The question to be answered is at which pressure the mean nearest-neighbour distance of HfO2 (fluorite) reaches 2.1633 Å, within 0.0010 Å. It is answered by calculations with PBEsol in Quantum ESPRESSO. Only a limited set of settings is available for the calculations, namely 0, 4, 8 and 12 GPa.

The first run, at 0 GPa, gives 2.1741 Å. The next setting is fixed by the observation that pressure usually brings the atoms closer together. As the present value is too high, the run is made at 8 GPa. It gives 2.1539 Å. A straight line through the last two runs reaches the target at about 4.3 GPa. The nearest available setting is 4 GPa, which gives 2.1637 Å. This value is accepted, as it lies within the tolerance of the target.